## Matching a set volume per atom for Al2Ga4SbAs4P (C2) by varying the biaxial strain in the (001) plane

The volume per atom of Al2Ga4SbAs4P (C2) is calculated at several values of biaxial strain in the (001) plane with PET-MAD-S 1.6+D3(BJ) in UPET 0.3.1, until it reaches 23.029 Å³ to within 0.050 Å³. Runs can be carried out at -2, -1, 0, +1 and +2 %, and nowhere in between.

At +1 %, the first calculation gives 23.245 Å³. At this stage the result is too high. It is known that stretching a crystal usually gives it more volume, so the search moved to 0 %, which gave 23.006 Å³. The result is within the tolerance, and no further runs are needed.